In this example we ask which of 12 crystals of space group Pmm2 that contain selenium has a density of 8.2 g/cm³, within 0.2 g/cm³. The density is calculated for one candidate at a time, using LDA in CP2K.

The table below gives the mean atomic mass of each candidate, which is known in advance.

| candidate | mean atomic mass (u) |
|---|---|
| ZnCdTeSe | 96.1 |
| MgCdSeS | 61.9 |
| CdHgTeSe | 129.9 |
| TiSiSe2 | 58.5 |
| Cd4Te3Se | 113.9 |
| Hg4Te3Se | 158.0 |
| Cd2Sn2TeSe2S | 97.5 |
| ZnHgTeSe | 118.1 |
| Zn4Te3Se | 90.4 |
| Cd4TeSeS2 | 90.0 |
| Hg4TeSe3 | 145.9 |
| NaTiSeS | 45.5 |

Within crystals of space group Pmm2 that contain selenium, earlier results show that the density is mostly higher when the mean atomic mass is higher. This observation guides the choice that follows.

We begin with Cd2Sn2TeSe2S. Its density comes out as 6.7 g/cm³. Because this is too low, the next run is for CdHgTeSe, a crystal with a higher mean atomic mass (129.9 u). It yields 7.0 g/cm³. We are below the target, so we look for a higher mean atomic mass. The choice falls on Hg4Te3Se, with 158.0 u, which gives 8.1 g/cm³. With this result we have found the crystal we were looking for, and no further candidates need to be examined.